To find the biaxial strain in the (001) plane at which the strain normal to the plane of Co3SnC (Pm-3m) is 1.268 %, within 0.200 %, I ran a series of calculations with PET-OMat-S in UPET. Bear in mind that the calculations can be set up at -2.4, -1.2, +1.2 and +2.4 % and at no other settings.

The first setting was −2.4 %, with a result of 2.315 %.

Since the value was too high and a crystal that is stretched in a plane usually gets thinner across it, the sensible next step was −1.2 %. It gave 1.149 %. Since this lies within the tolerance, the search was complete after two runs.